The question is at which biaxial strain in the (0001) plane the band gap of ZnTe (P6_3mc) comes to 2.138 eV, within 0.010 eV. It is settled by HSE06@PBE calculations run in GPAW 26.7.0. These calculations use structures previously relaxed with r2SCAN. The settings open to us are limited to -1, 0, +1 and +2 %.

Starting at 0 %: 2.108 eV. This falls short, and the right direction is not yet known. A second run at +1 % gives 2.027 eV.

That step went the wrong way. The next run, at −1 % on the other side, gives 2.142 eV. Close enough to 2.138 eV, and the search stops here.

Full run list, in order:

| strain (%) | band gap (eV) |
|---|---|
| 0 | 2.108 |
| 1 | 2.027 |
| −1 | 2.142 |